Task: find the share of Sc replaced by Al at which Sc2O3 (R-3c) has a formation energy of −3.10 eV/atom, give or take 0.03 eV/atom. Each run uses PBEsol in the unnamed code. Runs are only possible at 0, 25, 50, 75 and 100 %.

Run one, at 50 %, returns −3.32 eV/atom. This falls short of the target. One result alone does not show the direction, so the next run is at 100 %. It returns −3.10 eV/atom. That lies within the tolerance. The search is complete after two runs.